Searching crystals of space group P3m1 that contain tin for a target bulk modulus

This part of the data set looks for a crystal among 10 crystals of space group P3m1 that contain tin whose bulk modulus is 114.7 GPa, to within 5.0 GPa. Candidates are calculated one after the other with PBEsol in VASP.

The table below shows the volume per atom of every candidate, as known from earlier calculations.

| candidate | volume per atom (Å³) |
|---|---|
| SiGe2Sn3 | 28.06 |
| CaGaSnH | 19.57 |
| Si2SnC3 | 12.13 |
| MgSnPbSe3 | 25.16 |
| MgGeSnS3 | 20.26 |
| MgSnPbS3 | 22.38 |
| Si11Sn | 21.04 |
| Si5SnC6 | 11.22 |
| GaAuPdSn | 19.20 |
| CdSnSb2 | 34.40 |

For crystals of space group P3m1 that contain tin, earlier results show that the volume per atom and the bulk modulus mostly move in opposite directions, with a larger volume per atom usually meaning a lower bulk modulus. This pattern guided which candidates were tried. Calculating MgSnPbS3 first yields a bulk modulus of 65.5 GPa. Since the value lies below the target, the search moves to a smaller volume per atom and takes GaAuPdSn (19.20 Å³), which yields 111.5 GPa. That result matches the target of 114.7 GPa, so this crystal is the one that was sought.